For Bi2Te2Se (single layer), we search for the biaxial strain in its plane that brings the band gap to 0.77 eV, accepting any result within 0.01 eV. All runs use PBE+D3 in CP2K 2026.2. Runs are available at -0.75, 0, +0.75 and +1.5 % and at no other settings.

At 0 %, the starting point, the calculation yields 0.90 eV. That is above the target. To learn which way to go we need a second point, and at −0.75 % the result is 0.93 eV. That moved away from the target. We therefore try +0.75 %, on the opposite side, and get 0.84 eV. Fitting a straight line through the last two runs, we expect the target near +1.92 %. The closest setting available is +1.5 %, and there the result is 0.76 eV. The result is close enough to the target of 0.77 eV, and no further runs are needed.